Goal: find among 9 films with (010) faces one with an ionisation energy of 6.674 eV within 0.100 eV. Candidates are calculated one after another using LAK in VASP 6.6.1. Structures come from an earlier relaxation with r2SCAN.

For each candidate, the band gap is already known from earlier calculations. The values are:

\begin{tabular}{lrrr}
\hline
candidate & crystal structure & film & band gap (eV) \\
\hline
NaNO2(010) & Imm2 & 10.8 Å & 2.411 \\
GaIn2Sb3(010) & Imm2 & 20.3 Å & 0.583 \\
Al2Ga3InSb6(010) & Cm & 19.7 Å & 0.875 \\
Sr3P4(010) & Fdd2 & 12.9 Å & 1.278 \\
CdSb(010) & Pbca & 12.4 Å & 0.817 \\
CaCl2(010) & Pnnm & 19.2 Å & 5.890 \\
MgZn2O3(010) & Imm2 & 19.4 Å & 2.181 \\
ScAl5N6(010) & C2/m & 13.2 Å & 1.383 \\
HfO2(010) & P2\_1/c & 7.7 Å & 2.130 \\
\hline
\end{tabular}

For films with (010) faces, earlier results link band gap and ionisation energy. A larger band gap mostly means a higher ionisation energy. The next candidate is chosen on that basis.

The search starts with CdSb(010), which gives 4.577 eV. The value is too low, so the search moves to a larger band gap. MgZn2O3(010) has 2.181 eV, and its result is 6.350 eV. Linear estimate: band gap about 2.430 eV. Closest left: NaNO2(010), at 2.411 eV. Value: 6.679 eV. The target was 6.674 eV. This crystal meets it. No further candidates are needed.